GaSb (zinc blende): setting the shortest interatomic distance by isotropic strain

At what isotropic strain does the shortest interatomic distance of GaSb (zinc blende) reach 2.591 Å, within 0.005 Å? Calculations with LDA in the unnamed code answer this. Only a limited set of settings is available. It consists of -3, -2.5, -2, -1.5, -1, 0, +0.5, +1, +1.5, +2, +2.5 and +3 %.

Run one is at −2.5 %. It yields 2.554 Å. Here the result is too low. It is known that stretching the lattice lengthens the bonds. Following this, we try −2 %. It yields 2.567 Å.

A straight line through the last two runs reaches the target near −1.08 %. The closest available setting is −1 %. It gives 2.593 Å. The result matches 2.591 Å within the tolerance. We stop here.

The table below lists every run described above, in the order in which it was made.

\begin{tabular}{lr}
\hline
strain (\%) & shortest distance (Å) \\
\hline
-2.5 & 2.554 \\
-2 & 2.567 \\
-1 & 2.593 \\
\hline
\end{tabular}